A mean nearest-neighbour distance of 2.107 Å, within 0.001 Å, is targeted for KNbO3 (P4mm) by varying the strain along [110] under uniaxial stress. All runs were made in SIESTA 5.4.2 with WC. The available settings are limited to -2.25, -1.5, -0.75 and 0 %.

A first calculation was made at 0 %, giving 2.111 Å. The value so far is too high. Since stretching a crystal usually moves its atoms apart, the next run uses -1.5 %, which gives 2.104 Å.

From a straight line through the two most recent results, the target should be met near -0.86 %. The run was made at -0.75 %, the nearest possible setting, giving 2.107 Å. The target of 2.107 Å is thus met within tolerance, and the search stops here.

A summary of all runs, in the order of execution, is given here.

```json
[
  {"strain (%)": 0, "mean nearest-neighbour distance (Å)": 2.111},
  {"strain (%)": -1.5, "mean nearest-neighbour distance (Å)": 2.104},
  {"strain (%)": -0.75, "mean nearest-neighbour distance (Å)": 2.107}
]
```